The task is to find the pressure at which GeSn (zinc blende) has a volume per atom of 26.8 Å³, within 0.1 Å³. Calculations with PBEsol, run in VASP, provide the answer. The available runs cover 0, 1, 2 and 4 GPa and nothing in between.

At 0 GPa, the first calculation yields 28.6 Å³. The value so far is too high. Since pressure lowers the volume per atom, the next setting to try is 2 GPa, which gives 27.6 Å³. A linear estimate from the last two results points to about 3.6 GPa. We run the nearest available setting, 4 GPa, and get 26.8 Å³. This lies close enough to the target to end the search.

Listed below, in order of execution, are the runs that the text has just walked through.

| pressure (GPa) | volume per atom (Å³) |
|---|---|
| 0 | 28.6 |
| 2 | 27.6 |
| 4 | 26.8 |